### Search over biaxial strain in the (001) plane for a chosen density of K3TeF (Pm-3m)

We want the biaxial strain in the (001) plane at which K3TeF (Pm-3m) has a density of 3.11 g/cm³, to within 0.01 g/cm³. To find it we run PBE+D3(BJ) in CP2K at several settings. Only -2.4, -1.2, 0, +1.2 and +2.4 % are available as settings for a run.

Starting point: 0 %, which gives 3.06 g/cm³. The current result is too low. It helps to recall that stretching a crystal usually lowers its density. Following that, we moved to -1.2 %, with a result of 3.12 g/cm³. That is within the tolerance, so the search ends here.